### Selecting from crystals of space group Pmm2 that contain niobium by formation energy

Among 10 crystals of space group Pmm2 that contain niobium, we look for one with a formation energy of 0.208 eV/atom, within 0.040 eV/atom. Each candidate is calculated in turn, using PET-OMAD-S in UPET.

Earlier calculations give the following values of volume per atom for the candidates.

| candidate | volume per atom (Å³) |
|---|---|
| Nb3VCN3 | 10.21 |
| Ta2NbMoP4 | 15.10 |
| TiNbAl4CuRu | 14.82 |
| MgHf2Nb | 20.20 |
| ZrTiNb2Si4 | 15.77 |
| HfTa2NbC4 | 11.24 |
| Ti2NbAl5 | 15.75 |
| ZrNbN2 | 11.32 |
| Ta5NbN6 | 10.64 |
| NbWCN | 10.50 |

In earlier results for crystals of space group Pmm2 that contain niobium, candidates with a larger volume per atom have mostly had a higher formation energy, which points the search in a useful direction.

1. We start with Ta5NbN6, whose formation energy comes out as -1.357 eV/atom.
2. The result lies below the target. We therefore move to MgHf2Nb, with a larger volume per atom of 20.20 Å³, and obtain 0.181 eV/atom.

So this crystal is the answer, matching 0.208 eV/atom closely enough.